Finding a crystal with a target minimum direct gap among crystals of two elements

The task is to pick, from 14 crystals of two elements, a crystal whose minimum direct gap is 1.94 eV, within 0.10 eV. The minimum direct gap is computed with RPBE in GPAW, one candidate after another. Before these calculations, the structures had been relaxed with a different method, PBE.

As a guide, the mean atomic mass of all candidates is listed here.

```
candidate,structure,mean atomic mass (u)
Au2O3,Fdd2,88.4
GeO2,rutile,34.9
WO3,P4/nmm,58.0
AlP,zinc blende,29.0
Sn3N4,P31c,58.9
GeO2,P3_221,34.9
TeO3,Pnma,43.9
Si3Ge5,Cm,55.9
In2O3,R-3c,55.5
Ge3N4,P6_3/m,39.1
PtS,P4_2/mmc,113.6
GeO2,Pbcn,34.9
OsSi,P2_13,109.2
AgI,rock salt,117.4
```

Among crystals of two elements, the earlier results show a trend: a higher mean atomic mass mostly comes with a smaller minimum direct gap. This tells us where to look.

The first candidate is GeO2 (P3_221), with a minimum direct gap of 3.45 eV. Too high, so the next choice is Au2O3, whose mean atomic mass is higher at 88.4 u. The result is 1.13 eV. That is too low, so the next candidate should have a lower mean atomic mass: WO3, with 58.0 u. It gives 0.61 eV. The result for WO3 moved away from the target, against the rule of thumb, so the mean atomic mass is not the only thing that matters here. Since the result is too low, I moved to a crystal with a lower mean atomic mass, namely Ge3N4 (39.1 u), which gives 1.95 eV. That is within tolerance, so this crystal is the answer to the search.